**A search of crystals of two elements for a given Young's modulus**

Among 15 crystals of two elements, one with a Young's modulus of 48.2 GPa, within 7.0 GPa, is sought. Calculations use PET-OMat-S in UPET, one candidate per run. The table lists the volume per atom of every candidate, taken from earlier calculations.

```
candidate	structure	volume per atom (Å³)
Si2C	Fd-3m	11.30
Be12Ni	I4/mmm	8.17
Fe4Ni	C2/m	11.60
MgTe	wurtzite	34.52
Ti3Ga	Fm-3m	16.45
EuB6	Pm-3m	10.28
CdTe	zinc blende	36.38
CoAg	NiAs type	14.53
SiSe2	I-42d	27.82
MnCu5	Cmmm	12.20
LaRh5	P6/mmm	17.63
Si5Ge	P3m1	20.89
CuRu3	Pmm2	13.42
Si5C	I-4m2	16.65
CaHg	CsCl type	27.47
```

For crystals of two elements, earlier results link a larger volume per atom to a lower Young's modulus in most cases. This trend guides which candidate comes next.

1. The search starts with CoAg: Young's modulus is 117.2 GPa.
2. The result is above target. Next is Si5Ge, with a larger volume per atom of 20.89 Å³, giving 141.5 GPa.
3. The rule of thumb fails for Si5Ge: its result is further from the target. Factors besides volume per atom play a part. To bring the value down, MgTe (volume per atom 34.52 Å³, so larger) is tried: 31.8 GPa.
4. The result is below target. Next is SiSe2, with a smaller volume per atom of 27.82 Å³, giving 31.0 GPa.
5. The result for SiSe2 moved away from the target, against the rule of thumb. Volume per atom is not the only factor. CaHg follows, chosen for its smaller volume per atom of 27.47 Å³. Result: 46.9 GPa.

This is close enough to 48.2 GPa. The crystal sought has been found after five runs.